The aim is to find, among 10 crystals of space group P3m1 that contain nitrogen, a crystal whose maximum zone-centre phonon frequency without LO shift is 733 cm⁻¹ within 6 cm⁻¹. We use r2SCAN in the unnamed plane-wave code and calculate one candidate at a time.

Below, each candidate is shown with its mean atomic mass, which is known beforehand.

| candidate | mean atomic mass (u) |
|---|---|
| HfCuN2 | 68 |
| Ga5InN6 | 46 |
| YGa2N3 | 45 |
| InAlN2 | 42 |
| GaInB2N4 | 33 |
| VWCN | 65 |
| AlGa5N6 | 38 |
| GaIn3N4 | 59 |
| HfMoN | 96 |
| GaInAs2N4 | 49 |

Earlier results for crystals of space group P3m1 that contain nitrogen show that those with a higher mean atomic mass mostly have a lower maximum zone-centre phonon frequency without LO shift. This guides the choice of candidates.

1. The first candidate is VWCN, and its maximum zone-centre phonon frequency without LO shift comes out as 726 cm⁻¹.
2. The result is below the target. Next is GaIn3N4, with a lower mean atomic mass of 59 u, which gives 670 cm⁻¹.
3. The result for GaIn3N4 moved away from the target, against the rule of thumb. So the mean atomic mass is not all that counts. We continue the search. We need a higher value, so we choose Ga5InN6 with its lower mean atomic mass of 46 u. It gives 736 cm⁻¹.

So this is the crystal that matches the target of 733 cm⁻¹, and the search ends.